Calculations with PBE+D3(BJ), carried out in CP2K, were used to determine the biaxial strain in the (0001) plane at which the mean nearest-neighbour distance of CaAgAs (P-62m) equals 2.779 Å within 0.003 Å. The search is restricted to the computed settings, namely -1.6, -0.8, 0, +0.8 and +1.6 %.

A first calculation at 0 % gives 2.809 Å. As stretching a crystal usually moves its atoms apart, and the value obtained so far was too high, the search continued with -0.8 %. The result was 2.794 Å. From the last two points, a linear estimate puts the target at roughly -1.60 %. The nearest setting is -1.6 %, where the result is 2.778 Å. As the result falls within the tolerance, the search is complete.

The runs described above are listed in the table below in the order in which they were carried out.

| strain (%) | mean nearest-neighbour distance (Å) |
|---|---|
| 0 | 2.809 |
| -0.8 | 2.794 |
| -1.6 | 2.778 |